The question is which of 12 zinc vacancies reaches a defect formation energy of 4.97 eV, with a tolerance of 0.20 eV. PBEsol calculations in VASP 6.6.1 test one candidate at a time.

From earlier calculations, the outward shift of the neighbours of every candidate is already known.

```
candidate,crystal structure,defect,mean outward shift of neighbours (Å)
ZnCd3S4,P-43m,"Zn vacancy, cell of 31 atoms",-0.06
ZnCdTe2,P-4m2,"Zn vacancy, cell of 31 atoms",-0.19
LaZnPd2,P6_3/mmc,"Zn vacancy, cell of 31 atoms",-0.02
MgZnO2,R-3m,"Zn vacancy, cell of 27 atoms",0.14
Mg2Zn3CdSe6,P3m1,"Zn vacancy (site 1 of 3), cell of 35 atoms",-0.07
Zn6TeSe3S2,P3m1,"Zn vacancy (site 5 of 6), cell of 35 atoms",-0.24
Zn6Cd2SeS7,P3m1,"Zn vacancy (site 3 of 6), cell of 47 atoms",-0.02
Zn4CdSe4S,R3m,"Zn vacancy (site 2 of 4), cell of 29 atoms",-0.14
MgZn2Te3,P3m1,"Zn vacancy (site 1 of 2), cell of 23 atoms",-0.14
Sc2ZnSiO6,P2_1/c,"Zn vacancy, cell of 39 atoms",0.05
Zn2SnO4,spinel,"Zn vacancy, cell of 27 atoms",0.16
ZnCdSn2O6,R3,"Zn vacancy, cell of 39 atoms",0.12
```

Among zinc vacancies, a larger outward shift of the neighbours mostly goes with a higher defect formation energy, according to earlier results. The choice of candidate follows this.

Calculated first, the Zn vacancy in Zn4CdSe4S gives a defect formation energy of 3.19 eV. That is too low, so a crystal with a larger outward shift of the neighbours comes next: the Zn vacancy in LaZnPd2, with -0.02 Å. It gives 1.90 eV. Against expectation, the value for the Zn vacancy in LaZnPd2 moves off target. Other factors besides outward shift of the neighbours play a part, and the search goes on. Since the value is too low, the Zn vacancy in Zn2SnO4 follows, with its larger outward shift of the neighbours of 0.16 Å. The result is 5.65 eV. That lies above the target. Choosing a smaller outward shift of the neighbours leads to the Zn vacancy in ZnCdSn2O6, at 0.12 Å, which gives 6.20 eV. Contrary to the rule of thumb, the Zn vacancy in ZnCdSn2O6 lands further from the target. Outward shift of the neighbours alone does not decide the outcome, and the search continues. Since the value is too high, the Zn vacancy in Sc2ZnSiO6 follows, with its smaller outward shift of the neighbours of 0.05 Å. The result is 4.77 eV. Its result matches the target of 4.97 eV within the tolerance, and the search stops after five runs.